### Ga2In2Te3Se (Pmm2): search over pressure for a target lattice parameter a

Goal: a lattice parameter a of 4.05 Å (within 0.01 Å) for Ga2In2Te3Se (Pmm2), to be reached by adjusting the pressure. All runs used PBEsol in VASP 6.6.1. The runs were limited to 0, 1.5, 3 and 4.5 GPa. No other settings were possible.

The series began at 0 GPa, with a result of 4.15 Å. So far the result was too high. It is known that pressure usually shortens the lattice parameters. On that basis 3 GPa was chosen next. It gave 4.08 Å. The last two results, joined by a straight line, put the target near 4.3 GPa. The next run was at 4.5 GPa, the closest available, and gave 4.05 Å. The result lay within the tolerance, so the search stopped there.